**Search over biaxial strain in the (001) plane for a chosen density of Zr5HfTi4Si6 (Amm2)**

This search looks for the biaxial strain in the (001) plane at which the density of Zr5HfTi4Si6 (Amm2) hits 5.643 g/cm³ to within 0.010 g/cm³, using PBE as implemented in VASP. Calculations can be done at 0, +1, +2 and +3 %, and at no other setting.

Our first setting is 0 %. It gives 5.899 g/cm³. The current result is too high. It helps to recall that stretching a crystal usually lowers its density. Following that, we moved to +2 %, with a result of 5.730 g/cm³. A straight line through the last two runs reaches the target at about +3.0 %. The nearest setting we can use is +3 %, and it gives 5.648 g/cm³. The result lies within the tolerance, and we stop the search at this point.